At which strain along [110] under uniaxial stress does the volume per atom of BeTe (zinc blende) come to 22.33 Å³, within 0.03 Å³? Calculations with PBEsol in Quantum ESPRESSO answer this. At present, the runs are limited to -2.4, -1.2, 0, +1.2 and +2.4 %.

At 0 %, the starting run gives 22.04 Å³.

It is known that stretching a crystal usually gives it more volume. With the current value too low, the next setting is +2.4 %, and it gives 22.33 Å³.

This is within the tolerance, so the search ends here.